Problem: find the share of P replaced by S for which the lattice parameter b of Al5GaAsP5 (Cm) equals 3.9668 Å within a tolerance of 0.0020 Å. Calculations use GFN1-xTB in tblite. Consider only 0, 6.67, 10 and 20 %, since runs at any other setting are not possible here.

At 10 %, the calculation yields 3.9878 Å.
This is too high. One run does not show which direction lowers the value, so a second run is made at 0 %. It gives 3.9439 Å.
From the last two runs, a linear estimate gives 5.2 %. The run at the nearest setting, 6.67 %, yields 3.9671 Å.
This meets the target of 3.9668 Å within the tolerance. The search ends after three runs.